We seek, among 8 crystals that contain caesium, a crystal whose shear modulus is 10 GPa, to within 1 GPa. Candidates are calculated one after another with LDA in VASP.

The formation energy of each candidate has been calculated before. The table that follows reports these results.

```
candidate,structure,formation energy (eV/atom)
CsBa2PI2,P-6m2,-1.591
CsCl,CsCl type,-2.169
CsBa2PBr2,P-6m2,-1.746
Cs2SnPbI6,P4/m,-1.267
CsK3Cl4,Im-3m,-2.078
Cs3KCl4,Im-3m,-2.124
CsK2Cl3,C2/m,-2.086
Cs5KCl6,C2/m,-2.142
```

Among crystals that contain caesium, a higher formation energy has in earlier results mostly gone together with a lower shear modulus. The search draws on this tendency.

The search starts with CsK2Cl3. The result is 14 GPa. The result exceeds the target. We therefore turn to Cs2SnPbI6, whose formation energy of -1.267 eV/atom is higher. Its value is 7 GPa. A straight line through the last two results puts the target at a formation energy of about -1.618 eV/atom. Among the remaining candidates, CsBa2PI2 comes nearest with -1.591 eV/atom, and it gives 12 GPa. After three runs, the search has not found the wanted crystal. The results and the guiding rule place its formation energy between -1.591 eV/atom and -1.267 eV/atom, with 10 GPa as the aim. No untried candidate falls in this interval. The nearest value came from CsBa2PI2, with 12 GPa.